## Picking a crystal by its effective hole mass from crystals that contain tellurium

The task: among 9 crystals that contain tellurium, find one with an effective hole mass of 0.21 mₑ, within 0.02 mₑ. Each candidate takes a PBE calculation in Quantum ESPRESSO 7.5, run one after another. From earlier calculations we already know the band gap for each candidate:

| candidate | band gap (eV) |
|---|---|
| Mg5Te2SeS2 (I-4m2) | 1.866 |
| MgMnTe2 (Pmn2_1) | 0.629 |
| Mg3Zn2CdTe6 (P3m1) | 1.063 |
| Ga4TeSeS2 (Pm) | 1.024 |
| MgZn2TeS2 (Imm2) | 1.052 |
| Sc2PbTe4 (Pnma) | 0.591 |
| Mg2Zn3Te4Se (R3m) | 0.618 |
| MgZn3Te2S2 (P3m1) | 0.502 |
| ZnCd3Te2Se2 (Cm) | 0.400 |

For crystals that contain tellurium, earlier results suggest that the effective hole mass is mostly larger when the band gap is larger. We let this guide the search.

First comes MgZn2TeS2: 0.59 mₑ. Too high. We pick a crystal with a smaller band gap, ZnCd3Te2Se2 (0.400 eV), and get 0.13 mₑ. A linear estimate from the last two results points to a band gap near 0.513 eV. The closest remaining candidate is MgZn3Te2S2, at 0.502 eV, which gives 0.26 mₑ. After three runs, we stop. The results and the search rule point to a band gap between 0.400 eV and 0.502 eV for the wanted crystal. No candidate left untried has a value there. The nearest we found was 0.26 mₑ, for MgZn3Te2S2.